Among 9 crystals that contain phosphorus, I searched for one whose band gap equals 1.164 eV to within 0.050 eV, using PBE calculations in Quantum ESPRESSO, one candidate at a time. Each candidate's formation energy was already available from earlier calculations. I list them here.

```
candidate     structure  formation energy (eV/atom)
Au2PbAsP           Amm2                     −0.0682
Al2Ga3In3P8        P3m1                     −0.3710
GaInBiP            Pmm2                     −0.0506
Nb2AsP               Pc                     −0.8472
AlGa3As2P2   I2_12_12_1                     −0.4240
Al2In4As5P           P1                     −0.3243
Ga5AsP4            Imm2                     −0.4086
AlInP2            P-4m2                     −0.4244
MgVPBr           P4/mmm                     −0.3173
```

To choose among the candidates, I relied on earlier results for crystals that contain phosphorus: in these, the band gap is mostly smaller where the formation energy is higher. The first candidate is Al2Ga3In3P8, whose band gap comes out as 0.805 eV. To raise the result, I turned to AlInP2, which has a lower formation energy of −0.4244 eV/atom. Its result is 1.560 eV. Drawing a straight line through the two most recent results gives a formation energy of roughly −0.3964 eV/atom. I therefore calculated Ga5AsP4 (−0.4086 eV/atom), the nearest candidate left, and obtained 1.213 eV. With this result, the crystal meets the target value 1.164 eV, and no further candidates were needed.